Which biaxial strain in the (0001) plane gives SnSeS (P6_3mc) the maximum zone-centre phonon frequency without LO shift we want?

Using PBE+D3 in CP2K, I look for the biaxial strain in the (0001) plane at which the maximum zone-centre phonon frequency without LO shift of SnSeS (P6_3mc) equals 323 cm⁻¹, within 1 cm⁻¹. Keep in mind that the calculations cover just -1.5, -0.75, 0, +0.75 and +1.5 %. Values in between were not computed.

At 0 %, the first result is 313 cm⁻¹.

Too low, but from one point I do not know which way to move. A second run at +1.5 % gives 303 cm⁻¹.

According to a linear estimate from the last two runs, about −1.50 % should hit the target. The nearest available choice is −1.5 %. It yields 323 cm⁻¹.

That is close enough to 323 cm⁻¹, and the search ends.